Target: an effective electron mass of 0.09 mₑ, within 0.02 mₑ, from a pool of 11 crystals of space group I-4m2. Each run covers one candidate, using PBEsol in SIESTA 5.4.2.

Below, each candidate is listed with its band gap from earlier calculations.

```
candidate    band gap (eV)
RbCa2AsSe              0.3
KAlF4                  6.4
GaB2P3                 0.4
Al5GaIn2As8            1.1
AlGa2Sb2P              0.5
AlGa5In2As8            0.4
CdPb4Se5               0.7
KScF4                  5.9
Zn3TeS2                1.2
KInF4                  3.8
KGaF4                  5.1
```

For crystals of space group I-4m2, earlier results mostly pair a larger band gap with a larger effective electron mass. Candidates are picked with this in mind. Starting from KAlF4, the calculated effective electron mass is 0.58 mₑ. Too high. Moving to a smaller band gap, we try KInF4 (3.8 eV) and get 0.71 mₑ. Contrary to the rule of thumb, KInF4 moved further from the target. Band gap alone does not decide the outcome, and we carry on. With the result too high, we turn to Zn3TeS2, which has a smaller band gap (1.2 eV). Result: 0.14 mₑ. A linear estimate based on the last two results gives a band gap of about 1.0 eV. Of the remaining crystals, Al5GaIn2As8 is closest at 1.1 eV, and its result is 0.10 mₑ. Here the search ends, since this is the crystal that was looked for.